The task is to find the share of Mg replaced by Zn that brings the density of MgSiN2 (Pna2_1) to 3.5 g/cm³. A deviation of up to 0.1 g/cm³ is accepted. We use PET-OMat-S in UPET 0.3.1. Only the settings 0, 25, 50, 75 and 100 % are available for runs.

The search begins at 100 %, with a result of 4.8 g/cm³. The search started from an extreme setting. That run gave a value that was too high. All remaining settings therefore lie on one side. The next choice was 50 %, which gave 3.9 g/cm³.

Drawing a straight line through the last two results gives about 28 %. The run at 25 %, the nearest setting, yields 3.5 g/cm³. This is within the tolerance, and the search ends.